## Crystals of space group Cm that contain sulfur selected by their effective hole mass

Using LDA in GPAW, we calculate the effective hole mass of 9 crystals of space group Cm that contain sulfur one at a time until one reaches 0.33 mₑ, within 0.02 mₑ. The structures used here had previously been relaxed with r2SCAN+D3(BJ). As a starting point, the following table gives the band gap of each candidate, taken from earlier calculations.

```
candidate    band gap (eV)
ZrHf2Se4S2            0.49
Ga6Te2Se3S            0.66
In3TeSeS              0.35
Ga4Se3S               0.92
ZrHfSe3S              0.33
PtSn2Se5S             0.83
Ga8Te2Se3S3           0.74
Mo4Se5S3              0.81
WMo3S8                0.84
```

Within crystals of space group Cm that contain sulfur, earlier results link a larger band gap to a larger effective hole mass in most cases, which offers a guide for the search. We begin with In3TeSeS, for which the calculation gives 0.17 mₑ. As the value is too low, the next candidate should have a larger band gap. For Ga6Te2Se3S, with 0.66 eV, the calculation gives 0.27 mₑ. Drawing a straight line through the two most recent results, the target corresponds to a band gap of roughly 0.85 eV. Of the candidates left, WMo3S8 (0.84 eV) is nearest, and its result is 0.74 mₑ. A straight line through the last two results puts the target at a band gap of about 0.68 eV. Among the remaining candidates, Ga8Te2Se3S3 comes nearest, at 0.74 eV, and it gives 0.31 mₑ. That crystal meets the target within the tolerance, so the search concludes here, having taken four runs.